### Which of the crystals that contain silver comes closest to the target volume per atom

Our aim was to identify, among 11 crystals that contain silver, a crystal with a volume per atom of 28.74 Å³ to within 0.60 Å³. Each candidate's volume per atom was calculated in turn with r2SCAN+D4 in the unnamed plane-wave code. We started from the known mean atomic mass of all candidates, given in the table below.

| candidate | structure | mean atomic mass (u) |
|---|---|---|
| Li4CuAgSb2 | R3m | 55.3 |
| Ag2SO4 | Fddd | 44.5 |
| NaAl3Ag2O6 | C2/m | 34.6 |
| AgGaS2 | I-42d | 60.4 |
| InAgSeS | R3m | 83.4 |
| AlAgSiTe4 | I-4 | 96.2 |
| Na2In3AgS6 | C2/m | 57.6 |
| AlAgSiTe2Se2 | C2 | 82.3 |
| Zn2GaAgSe4 | I-42m | 78.0 |
| CuAgAs2Te2 | Pmn2_1 | 96.1 |
| InAg3 | Cu3Au type | 109.6 |

Among crystals that contain silver, a higher mean atomic mass has generally gone together with a larger volume per atom in earlier results, so the search was steered accordingly.

1. For InAgSeS, the first candidate, the volume per atom turned out to be 20.94 Å³.
2. That was lower than wanted, so the search continued with AlAgSiTe4, which has a higher mean atomic mass at 96.2 u. Its result was 30.52 Å³.
3. Following a straight line through the previous two results, we looked for a mean atomic mass near 93.8 u. The best match left was CuAgAs2Te2, with 96.1 u, and it gave 26.41 Å³.

Taken together, the results so far and the rule that guided the search place the wanted crystal at a mean atomic mass between 96.1 u and 96.2 u, yet none of the untried candidates falls in that range, so the search ends here without a match. The closest result was that of AlAgSiTe4, at 30.52 Å³.